The target is an effective hole mass of 0.30 mₑ, with a tolerance of 0.02 mₑ. We compute candidates from 11 crystals that contain selenium one after the other, using MS2 in VASP 6.6.1. The crystal structures stem from an earlier relaxation with PBE.

Earlier calculations give the minimum direct gap for every candidate, as the following table shows.

| candidate | structure | minimum direct gap (eV) |
|---|---|---|
| Ge5Te2SeS2 | I4mm | 0.558 |
| Cd7SeS6 | R3m | 0.998 |
| Pb2SeS | P3m1 | 1.414 |
| Pb5Te2SeS2 | I4mm | 0.699 |
| TaNbSe5 | Pmn2_1 | 0.810 |
| Cd4SeS3 | R3m | 1.001 |
| MgPbSeS | Pmm2 | 0.506 |
| Pb7SeS6 | R3m | 1.417 |
| ZnHgSiSe4 | I-4 | 1.613 |
| Zn4SeS3 | R3m | 1.795 |
| Mg2Zn5CdSe8 | R3m | 1.350 |

The choice follows a trend seen in earlier results for crystals that contain selenium. Those with a larger minimum direct gap mostly also have a larger effective hole mass.

The search opens with Pb2SeS. Its effective hole mass is 0.36 mₑ. Since the result is too high, we go to a smaller minimum direct gap: Mg2Zn5CdSe8, at 1.350 eV, gives 0.49 mₑ. The result for Mg2Zn5CdSe8 moves away from the target, against the rule of thumb. The minimum direct gap is not all that counts. We continue the search. To lower the result, we pick Cd4SeS3, whose minimum direct gap is smaller at 1.001 eV. The calculation gives 0.35 mₑ. A straight line through the two latest results points to a minimum direct gap near 0.876 eV. Of the candidates left, TaNbSe5 (0.810 eV) fits best. It gives 0.69 mₑ. For TaNbSe5 the value moves the wrong way. The minimum direct gap guides the search only in part, and we continue. To lower the result, we pick MgPbSeS, whose minimum direct gap is smaller at 0.506 eV. The calculation gives 0.30 mₑ. This crystal matches the target of 0.30 mₑ, and the search stops after five runs.